We look for the pressure that gives MgH2O2 (P-3m1) a shear modulus of 42 GPa, within 1 GPa. Each run is a PBE+D3(BJ) calculation in Quantum ESPRESSO 7.5. Runs were possible at a fixed set of settings only. These were 0, 1.5, 3 and 6 GPa.

A first calculation at 1.5 GPa gives 47 GPa. That is too high. One run does not show which way to go, so we try 0 GPa. It gives 42 GPa. That meets the target of 42 GPa, so the search is over.